At which biaxial strain in the (0001) plane does the density of states near the Fermi level of CoCu5Sn6 (R-3) come to 0.41 states/eV per atom, give or take 0.01 states/eV per atom? We answer this with AM05 runs in VASP. Structures come from an earlier relaxation with PBE. The available settings are limited to -3, -1.5, 0, +1.5 and +3 %, and the answer must be sought among these.

The first run, at 0 %, gives 0.46 states/eV per atom. That is too high, and one run doesn't show which way to go, so we tried -1.5 % next. It gives 0.43 states/eV per atom. The linear estimate says about -2.5 %. We ran the nearest available setting, -3 %, and got 0.41 states/eV per atom. -3 % does it, with 0.41 states/eV per atom. That is three runs in total.